## Finding the pressure that gives AlAs (zinc blende) a chosen band gap

Which pressure gives AlAs (zinc blende) a band gap of 1.40 eV, to within 0.01 eV? PBE runs in Quantum ESPRESSO 7.5 settle this. Runs are possible only at the following settings: 0, 1, 2 and 4 GPa.

First run: 0 GPa, giving 1.50 eV. The value from the first run, taken at an end of the range, is too high. This leaves the settings on one side only, and 2 GPa comes next, giving 1.45 eV. The last two runs give a linear estimate of about 4.0 GPa. At 4 GPa, the nearest available setting, the result is 1.40 eV. The result is close enough to 1.40 eV, and the search is complete after three runs.